# Search over pressure for a target band gap of AlIn4P5 (Imm2)

Calculations with AM05 in VASP were used to find the pressure giving AlIn4P5 (Imm2) a band gap of 1.175 eV, within 0.030 eV. Relaxation of the structures had been done with PBE, ahead of the calculations listed here. Runs were possible only at the following settings: 0, 2, 4, 6 and 8 GPa.

A first run at 0 GPa gave 0.859 eV. After the first run at an extreme setting gave a value that was too low, the search was limited to settings on one side. The result for 4 GPa was 1.162 eV. This was close enough to 1.175 eV, and the search was closed after two runs.